Shear strain between [110] and [001] required for a target mean nearest-neighbour distance in Ba2TiRuO6 (Fm-3m)

This memo describes a search for the shear strain between [110] and [001] at which Ba2TiRuO6 (Fm-3m) has a mean nearest-neighbour distance of 2.1670 Å, within 0.0006 Å. Each run is a calculation with PBE in VASP 6.6.1. Calculations can be run only at the following settings: 0, +1.5, +3 and +4.5 %.

At 0 %, the first calculation gives 2.1718 Å. The starting setting sat at the edge of what is available, and the value it produced is too high. That leaves only settings on one side. Running +1.5 % next gives 2.1688 Å. A linear estimate from the last two runs puts the target at about +2.4 %. We run the nearest available setting, +3 %, and get 2.1658 Å. No available setting meets the tolerance. The target of 2.1670 Å lies between the results for the neighbouring settings +1.5 % and +3 %, but neither result is close enough. The nearer one is +3 %, at 2.1658 Å. A straight line between the two results reaches 2.1670 Å at about +2.4 %.